## Target band gap among crystals that contain oxygen

It is to be determined which of 11 crystals that contain oxygen reaches a band gap of 1.68 eV, with a tolerance of 0.10 eV. The calculations are run one candidate at a time in VASP, with PBE. The formation energy of each candidate, known from earlier calculations, is listed in the table below.

\begin{tabular}{lr}
\hline
candidate & formation energy (eV/atom) \\
\hline
BaCaRu2O6 (Imm2) & -1.7515 \\
La3ScAl2O9 (P4/mmm) & -3.3002 \\
BaScAlB2O7 (R3) & -2.9231 \\
Ag4SiCO6 (C2) & -0.9026 \\
ScIn3O6 (Cm) & -1.9853 \\
CaSnSeO2 (Amm2) & -1.4322 \\
CaNb2Sn3O9 (P-3m1) & -2.0791 \\
Ba2ScNbO6 (Amm2) & -3.0806 \\
Ba2YbSbO6 (Fm-3m) & -2.7140 \\
La2FeCoO6 (P4/mmm) & -2.3110 \\
VCrO3 (R3c) & -2.0625 \\
\hline
\end{tabular}

For crystals that contain oxygen, earlier results indicate that the band gap is mostly smaller when the formation energy is higher. This trend was applied when selecting candidates.

Ag4SiCO6 is calculated first, and its band gap comes out as 0.74 eV. The result is below the target. CaSnSeO2, whose formation energy is lower (-1.4322 eV/atom), is calculated next, and 0.00 eV is obtained. For CaSnSeO2, the value moved away from the target, contrary to the rule of thumb. The formation energy is therefore not the only factor, and the search goes on. With the result below the target, La2FeCoO6 is calculated next, as its formation energy of -2.3110 eV/atom is lower. This yields 0.00 eV. Too low a value is found, so the search moves to a lower formation energy. For Ba2ScNbO6, with -3.0806 eV/atom, 1.68 eV is obtained. Since the result lies within the tolerance of the target, the search among the crystals is ended here, after four runs.